# The strain along [001] under uniaxial stress at which LuSc2N3 (Immm) attains a chosen maximum zone-centre phonon frequency without LO shift

We next determine the strain along [001] under uniaxial stress that gives LuSc2N3 (Immm) a maximum zone-centre phonon frequency without LO shift of 536.91 cm⁻¹, within 1.00 cm⁻¹, through a series of PBE calculations in VASP 6.6.1. Runs are available at 0, +0.8, +1.6 and +2.4 % and at no other settings.

Our first calculation was done at 0 %. It yields 543.86 cm⁻¹. Because the first run was already at a limit of the range and came out too high, the remaining choices all fall on one side. +0.8 % was next in line and produced 537.17 cm⁻¹. This is within the tolerance of the target value, so the search ends here after two runs.